# What pressure gives NbW3S8 (P-6m2) the density we want?

We want the pressure at which NbW3S8 (P-6m2) has a density of 7.18 g/cm³, to within 0.01 g/cm³, and we find it with PBE+D3(BJ) calculations in VASP 6.6.1. The choice is limited to the settings that can actually be calculated, namely 0, 0.5, 1 and 1.5 GPa.

To begin with, a run at 0 GPa gives 7.06 g/cm³. The value so far is too low. Since pressure raises the density, the next setting to try is 0.5 GPa, which gives 7.12 g/cm³.

The linear estimate from the last two runs is about 1.00 GPa. The nearest setting to that is 1 GPa, and the run there gives 7.18 g/cm³. That is within the tolerance, so the search ends here after three runs.

The following table gathers the runs from start to finish, in the order they were made.

\begin{tabular}{lr}
\hline
pressure (GPa) & density (g/cm³) \\
\hline
0 & 7.06 \\
0.5 & 7.12 \\
1 & 7.18 \\
\hline
\end{tabular}